The goal is the biaxial strain in the (0001) plane at which CoPdSe2 (R-3m) has an in-plane stress of -1.130 GPa, to within 0.300 GPa. Each run uses PET-OMat-S in UPET 0.3.1. Only -2.4, -1.2, +1.2 and +2.4 % are open to calculation.

We start at +2.4 % and get 2.173 GPa. So far the result is too high. We know that more stretching needs more tensile stress. That points to -1.2 %, which gives -1.207 GPa. This is within the tolerance. The search ends.